## Si2GeO6 (C222): adjusting the biaxial strain in the (100) plane to match a given volume per atom

In this exercise we ask at which biaxial strain in the (100) plane the volume per atom of Si2GeO6 (C222) reaches 14.52 Å³, within 0.03 Å³. We answer it with PBEsol calculations in Quantum ESPRESSO. For this exercise, a calculation can be done at -2, -1, 0, +1 and +2 %, but not in between or beyond these values.

The first run, at 0 %, gives 14.65 Å³.

The value so far is too high. Since stretching a crystal usually gives it more volume, the next setting should be −2 %. It gives 14.34 Å³.

From the last two results, a straight line suggests about −0.8 %. So we try −1 %, the nearest available setting. The result is 14.50 Å³.

That is close enough to the target of 14.52 Å³, and we can stop.